# Search over biaxial strain in the (001) plane for a target band gap of NaLaTi2O6 (I-42m)

The question addressed was at what biaxial strain in the (001) plane the band gap of NaLaTi2O6 (I-42m) would be 2.05 eV, with a tolerance of 0.01 eV. It was answered by a series of PBEsol calculations in GPAW. Runs were possible only at the following settings: -2.4, -1.2, 0, +1.2 and +2.4 %.

At +2.4 %, the initial calculation yielded 1.96 eV.

Since the first run already lay at an end of the range and fell below the target, the remaining choices lay on a single side. The search moved to +1.2 %, where the result was 2.04 eV. As this was within the tolerance, the search stopped at that point.